At which strain along [010] under uniaxial stress does the volume per atom of YSc2Al2InN6 (C2) reach 11.326 Å³, within 0.009 Å³? This section answers the question with PBE calculations in VASP 6.6.1. The set of allowed settings is limited to -1.6, -0.8, 0, +0.8 and +1.6 %.

At 0 %, the first run gives a value of 11.416 Å³. To correct a value that is too high, we use the fact that stretching a crystal usually gives it more volume. This leads to -0.8 %, and the run gives 11.370 Å³.

A straight line through the last two runs reaches the target at about -1.57 %. The nearest available setting is -1.6 %, which gives 11.325 Å³. This meets the tolerance, and the search finishes.